Our target is an ionisation energy of 5.924 eV, within 0.050 eV, among 12 films that contain zinc. Candidates are calculated one at a time with r2SCAN in the unnamed code. The geometries used throughout were relaxed beforehand with PBE, a different method from the one used for the properties. For reference, the table below lists the band gap of each candidate, taken from earlier calculations.

```
candidate,crystal structure,film,band gap (eV)
ZnCdTeSe(11-20),R3m,15.3 Å,1.564
MgZnCdO3(11-20),P3m1,9.4 Å,1.213
Zn4NiO5(10-10),–,"14 Å, Ni at the surface",1.103
MgZn3CdGeO6(10-10),–,"10 Å, Ge at the surface",1.631
ZnSnO3(001),C2/m,15.3 Å,2.058
CaZn2Sb2(10-11),–,"14 Å, Zn at the surface",0.622
Mg2Zn3SnSe3S3(10-10),P31m,12.1 Å,1.861
Zn3CdS4(11-20),P3m1,9.8 Å,2.623
MgZn3Se2S2(11-20),P3m1,4.0 Å,3.342
MgZn3Cd2O6(100),C2,10.1 Å,1.346
MgZn4O5(10-10),–,"14 Å, Mg at the surface",1.513
ZnSnN2(100),Pca2_1,5.9 Å,0.605
```

Earlier work on films that contain zinc shows that their band gap and ionisation energy mostly rise together: a larger band gap tends to mean a higher ionisation energy. This informs our choice. We begin with Zn4NiO5(10-10), whose ionisation energy comes out at 5.670 eV. The result falls short of the target, which points to a larger band gap. We therefore take MgZn3Cd2O6(100) (1.346 eV) and obtain 5.897 eV. This is within the tolerance of the target value, so this crystal is the one we were looking for, found after two runs.